Searching films with (0001) faces that contain gold for a wanted surface energy

We search 9 films with (0001) faces that contain gold for a surface energy of 0.963 J/m², within 0.010 J/m². Each candidate needs its own calculation. These use PBEsol in VASP.

For each candidate, the mean nearest-neighbour distance is already known from previous calculations. The table collects them.

```
candidate       crystal structure    film  mean nearest-neighbour distance (Å)
CuAu2(0001)                 P-3m1  13.2 Å                               2.6453
Ag3Au(0001)              P6_3/mmc  11.8 Å                               2.8600
Mg3Au(0001)              P6_3/mmc   8.5 Å                               2.7449
AgAu2(0001)             CdI2 type  14.1 Å                               2.8624
Mg2Au3(0001)                P-3m1  11.2 Å                               2.6936
Ga2InAu2(0001)           P6_3/mmc   6.4 Å                               2.5957
Au(0001)                 P6_3/mmc  16.8 Å                               2.8661
LaAu3(0001)              P6_3/mmc   9.4 Å                               2.9413
InAu3O2(0001)                R-3m  10.1 Å                               2.0785
```

We know something about films with (0001) faces that contain gold from earlier results. Their mean nearest-neighbour distance and surface energy mostly rise together. So a candidate with a larger mean nearest-neighbour distance likely has a higher surface energy.

First comes AgAu2(0001). The calculated surface energy is 0.877 J/m². This is too low. So we pick a crystal with a larger mean nearest-neighbour distance: LaAu3(0001), with 2.9413 Å. It gives 1.116 J/m². A linear estimate from the last two results points to a mean nearest-neighbour distance near 2.8908 Å. The closest remaining candidate is Au(0001) (2.8661 Å). The result is 0.961 J/m². This is the crystal we were looking for. The search stops here.